At which biaxial strain in the (11-20) plane does the volume per atom of Cs4CuRhC4 (P-3m1) come to 28.380 Å³, within 0.080 Å³? This is answered with calculations in VASP, using PBEsol. Runs can be carried out at 0, +1.5, +3 and +4.5 % and at no other settings.

A first calculation at +3 % yields 28.914 Å³.

The last value was too high. It is known that stretching a crystal usually gives it more volume. We therefore try +1.5 %. With this setting the result is 28.385 Å³.

The result lies within the tolerance. The search took two runs in total.